At what isotropic strain does the energy above the undeformed crystal of SiC (wurtzite) come to 10 meV/atom, within 2 meV/atom? Calculations with PBEsol in the unnamed plane-wave code answer this. The available settings are limited to +1.2, +1.8, +2.4 and +3 %.

Starting at +3 %, the result is 53 meV/atom. Our current value is too high, and the energy rises as the crystal is deformed further. The search therefore moves to +2.4 %, which gives 35 meV/atom. The step was in the right direction, so we keep going and run at +1.8 %. The result is 20 meV/atom. The change helped but fell short, so we continue in the same direction to +1.2 %, which yields 9 meV/atom. That is within the tolerance, so the search ends here.